## Biaxial strain in the (001) plane as a handle on the density of ScPb2SbO6 (Fm-3m)

The question is at which biaxial strain in the (001) plane the density of ScPb2SbO6 (Fm-3m) reaches 7.718 g/cm³, within 0.020 g/cm³. I answered it with SevenNet-l3i5 calculations in SevenNet 0.13.0. Runs are limited to 0, +1.5, +3 and +4.5 %, and no other settings are available.

The first setting tried is 0 %, which gives 8.202 g/cm³. The value so far is too high. Since stretching a crystal usually lowers its density, the next setting to try is +1.5 %, which gave 8.045 g/cm³. Drawing a straight line through the last two results puts the target at roughly +4.6 %. The closest available setting, +4.5 %, gives 7.724 g/cm³. This one is inside the tolerance, which ends the search.